I looked for the share of I replaced by Br that brings the density of SnPI (Cm) to 4.612 g/cm³, within 0.020 g/cm³, using PBEsol in the unnamed plane-wave code and trying one setting after another. Bear in mind that the calculations can be set up at 0, 25, 50, 75 and 100 % and at no other settings.

The first setting was 75 %, with a result of 4.733 g/cm³. The value was too high. A single run says nothing about the direction, so the second run went to 25 %, where the result was 5.021 g/cm³. A straight line through the last two runs reaches the target at about 96 %, and the nearest setting available is 100 %, which gave 4.610 g/cm³. Since this lies within the tolerance, the search was complete after three runs.